I ask which of 15 films that contain oxygen has a minimum direct gap of 4.323 eV, within 0.100 eV, and calculate the minimum direct gap one candidate at a time with r2SCAN in VASP 6.6.1. For each candidate, earlier calculations provide the mean nearest-neighbour distance, which I list below.

```
candidate        crystal structure    film  mean nearest-neighbour distance (Å)
SiO2(100)                   rutile   8.4 Å                               1.7282
BaMgC2O6(11-20)               R-3m  10.1 Å                               1.4989
GaAgO2(11-20)                 R-3m   4.5 Å                               1.9214
V2CdO6(010)                   C2/m   3.6 Å                               1.7437
ZrHfO4(110)                 I4_1/a   3.6 Å                               1.9848
HfSnO4(100)                   C2/m  10.5 Å                               2.0444
GeO2(100)                   rutile   6.6 Å                               1.8408
ZrGeO4(100)                   Cmmm  13.1 Å                               1.9069
HfGeN2O(010)                    Cc  12.3 Å                               1.8156
ZrO2(110)                 I4_1/amd   5.7 Å                               1.9686
PbSbAsO6(11-20)               P312   7.8 Å                               1.8889
BaSrO2(11-20)                P-6m2   5.5 Å                               2.4061
ThSeO(100)                  P4/nmm   8.0 Å                               2.5324
SiGeN2O(010)                    Cc  11.3 Å                               1.6815
Ca2PbO4(010)                  Pbam  14.6 Å                               2.2129
```

In earlier results for films that contain oxygen, candidates with a larger mean nearest-neighbour distance mostly showed a smaller minimum direct gap. I choose the next candidate accordingly.

ThSeO(100) is calculated first and gives 2.164 eV. Since the value is too low, the next candidate should have a smaller mean nearest-neighbour distance. I take ZrHfO4(110) (1.9848 Å), which yields 4.276 eV. I therefore take this crystal as the one I was looking for, since its result meets the target within the tolerance. In total I made two runs.